**Matching a target ionisation energy within films that contain gallium**

To find an ionisation energy of 5.5 eV within 0.1 eV among 11 films that contain gallium, candidates are calculated one at a time with PBEsol in Quantum ESPRESSO. Earlier calculations give the following values of band gap for the candidates.

```
candidate           crystal structure                     film  band gap (eV)
GaBSbAs(11-20)                    R3m                    3.8 Å          1.058
Ga2In3As2P3(11-20)                R3m                    6.1 Å          0.442
Ga5As2P3(100)                      C2                    4.4 Å          0.178
LiGaO2(010)                    Pna2_1                    9.6 Å          2.855
Al2GaAsP2(010)                      –  12 Å, As at the surface          1.005
Ga2InAsP2(010)                     Cm                    8.0 Å          1.133
AlGa4As4P(100)                   Imm2                    6.0 Å          0.201
Ga5As4P(11-20)                    R3m                    6.0 Å          0.184
GaIn2As2P(11-20)                 P3m1                    8.3 Å          1.075
Ga3AlN4(010)                       Cm                    6.3 Å          2.064
Ga2InAs3(110)                  Cmc2_1                   12.0 Å          0.923
```

The choice uses the trend found earlier for films that contain gallium: a larger band gap mostly comes with a higher ionisation energy.

1. The first candidate, Ga2InAs3(110), gives 5.0 eV.
2. A larger band gap should raise the result, so Ga3AlN4(010) (2.064 eV) is calculated next, giving 5.9 eV.
3. The value exceeds the target, so Ga2InAsP2(010), with a smaller band gap of 1.133 eV, comes next and gives 5.2 eV.

The search stopped without a match. A band gap between 1.133 eV and 2.064 eV would be expected from the results and the guiding rule, but no candidate left to try falls in that range. The value closest to it was 5.2 eV, obtained for Ga2InAsP2(010).